## Tuning the volume per atom of Hf2TiN3 (P-3m1) by biaxial strain in the (0001) plane

Using VASP with PBE, the search determines the biaxial strain in the (0001) plane at which the volume per atom of Hf2TiN3 (P-3m1) equals 11.7 Å³, within a tolerance of 0.1 Å³. Runs are possible only at the following settings: 0, +1.5, +3 and +4.5 %.

Starting at 0 %, the workflow obtains 11.0 Å³. The value obtained so far is too low. Because stretching a crystal usually gives it more volume, the search moves to +3 %, which gives 11.4 Å³. Drawing a straight line through the two most recent results puts the target near +5.2 %, so the next run uses the closest available setting, +4.5 %, and obtains 11.7 Å³. The value is close enough to the target, and the workflow ends the search at this point.